**Strain along [11-20] under uniaxial stress as a means to set the band gap of SrPbCl4 (R-3m)**

The question is at which strain along [11-20] under uniaxial stress the band gap of SrPbCl4 (R-3m) reaches 5.28 eV, within 0.01 eV. Calculations with HSE06@PBE in GPAW 26.7.0 answer it. All structures had first been relaxed with PBE. The calculations cover only the settings 0, +1.5, +3 and +4.5 %.

The search starts at 0 %. This gives 5.24 eV. Too low a result at the end of the range leaves only one direction open. The first run gave such a result. The next run therefore uses +3 %. It yields 5.32 eV. A straight line through the last two points crosses the target at about +1.5 %. The run at +1.5 %, the nearest setting, gives 5.28 eV. This lies close enough to the target of 5.28 eV. The search stops after three runs.